Here 10 crystals that contain aluminium are searched for a band gap of 1.0 eV, within 0.1 eV, with one candidate at a time calculated by PBE in CP2K. The structures used here had been relaxed beforehand with PBEsol. For every candidate the mean atomic mass is already known, as listed below.

```
candidate      structure  mean atomic mass (u)
Sc6Al3GaB2N12       P31m                    25
Al2SbAs            F-43m                    63
Sc5Al2N7            C2/m                    27
LaAl2BiO6          Fm-3m                    50
YScAl2As4           R-3m                    61
YAlN2               Pmmn                    36
TiAlRhIr            P4mm                    92
TiAlCoIr            P4mm                    82
AlGa3As2N2            Cm                    52
Al2CoNi             P2_1                    43
```

Since earlier results for crystals that contain aluminium show a higher mean atomic mass mostly going with a smaller band gap, the candidates are chosen accordingly.

The first candidate is TiAlCoIr, and its band gap comes out as 0.0 eV.

With the result below the target, YScAl2As4 is chosen for its lower mean atomic mass of 61 u. It gives 0.0 eV.

Since the result is too low, the next candidate has a lower mean atomic mass. This is YAlN2, at 36 u, and it gives 1.0 eV.

Since this is within the tolerance of the target value, this crystal is the one that was looked for, found after three runs.